# Identification of a crystal with a given lattice parameter c among crystals of space group P4_122 that contain oxygen

It was to be determined which of 12 crystals of space group P4_122 that contain oxygen has a lattice parameter c of 8.52 Å within 0.02 Å. Candidates were calculated one after the other using VASP at the PBE+U level. The table below gives the previously known mean atomic mass of each candidate.

```
candidate  mean atomic mass (u)
MgHfNiO4                     46
LiTaFeO4                     44
MgNbCoO4                     34
NbMnAgO4                     46
ZnCoIrO4                     54
TaCrCuO4                     51
MnZnCdO4                     42
HfMn2O4                      50
Ni2SeO4                      37
TiZnCoO4                     34
ZnCoRhO4                     42
VZnCuO4                      35
```

Since, for crystals of space group P4_122 that contain oxygen, a higher mean atomic mass has mostly been accompanied by a larger lattice parameter c in earlier results, candidates are chosen with this in view.

1. The search was started with TiZnCoO4. Its lattice parameter c was found to be 8.46 Å.
2. The value falls short of the target. Accordingly, VZnCuO4, whose mean atomic mass is higher at 35 u, was calculated next and yielded 8.53 Å.

This crystal meets the tolerance and is recorded as the result of the search, which required two runs.